Exercise: screening crystals that contain phosphorus by Debye temperature

Among 15 crystals that contain phosphorus, one with a Debye temperature of 435.43 K, within 10.00 K, is to be found. Candidates are calculated one by one with MACE-MPA-0 in MACE.

For each candidate, the mean nearest-neighbour distance is available from earlier calculations, as listed here.

```
candidate      structure  mean nearest-neighbour distance (Å)
GaP          zinc blende                               2.3848
LiPO2               R-3m                               2.1210
Li16Nb2P8O           R-3                               2.3567
Co3Bi2P2            C2/m                               2.3399
AlB5As2P4             Cm                               2.0165
Ga3InP4            P-43m                               2.4256
AlIn2P2N              Pm                               2.2388
In3AsP2             P3m1                               2.5975
Al4Sb3As3P4          R3m                               2.4813
GaIn3Sb3P             Pm                               2.6503
Al2GaSbP2           P3m1                               2.4216
TaMnP2             P-3m1                               2.3731
GaPO4                I-4                               1.5957
In4BAsP4            Imm2                               2.4593
B4SbAsP2              Cm                               2.0280
```

For crystals that contain phosphorus, earlier results suggest that the Debye temperature tends to be lower when the mean nearest-neighbour distance is larger. We let this guide the search.

The first candidate is In4BAsP4, and its Debye temperature comes out as 258.98 K. Too low. We therefore choose B4SbAsP2, whose mean nearest-neighbour distance is smaller (2.0280 Å), and find 536.33 K. The linear estimate from the last two results is a mean nearest-neighbour distance of about 2.1849 Å. We take AlIn2P2N, whose mean nearest-neighbour distance of 2.2388 Å is nearest, and obtain 319.88 K. A straight line through the last two results puts the target at a mean nearest-neighbour distance of about 2.1263 Å. Of the remaining crystals, LiPO2 comes nearest (2.1210 Å), and it gives 437.19 K. The result fits the target of 435.43 K, so this is the crystal we wanted. In all, the search took four runs.